The question is which of 9 films with (10-10) faces that contain chlorine reaches an electron affinity of 4.261 eV, within 0.100 eV. Candidates are calculated one after another using PBE in VASP 6.6.1. The candidates, with band gap as known from earlier calculations:

| candidate | crystal structure | film | band gap (eV) |
|---|---|---|---|
| Li4ICl3(10-10) | – | 14 Å, I at the surface | 3.49 |
| Li4Cl3F(10-10) | – | 14 Å, F at the surface | 5.76 |
| Na2BrCl(10-10) | R-3m | 10.8 Å | 2.91 |
| LaCl3(10-10) | P6_3/m | 13.2 Å | 3.68 |
| Na3ICl2(10-10) | P-3m1 | 11.0 Å | 3.13 |
| LiCl(10-10) | – | 14 Å, Cl at the surface | 5.79 |
| Li4BrCl3(10-10) | – | 14 Å, Br at the surface | 4.83 |
| CuCl(10-10) | wurtzite | 13.3 Å | 1.14 |
| Cs2BrCl(10-10) | R-3m | 7.4 Å | 3.62 |

In films with (10-10) faces that contain chlorine, band gap is a useful guide, since earlier results mostly pair a larger band gap with a smaller electron affinity.

A first calculation for Cs2BrCl(10-10) gives 1.415 eV. That is below the target, so the next candidate should have a smaller band gap: CuCl(10-10), whose band gap is 1.14 eV. It gives 4.205 eV. That matches the target of 4.261 eV within the tolerance. Search done after two runs.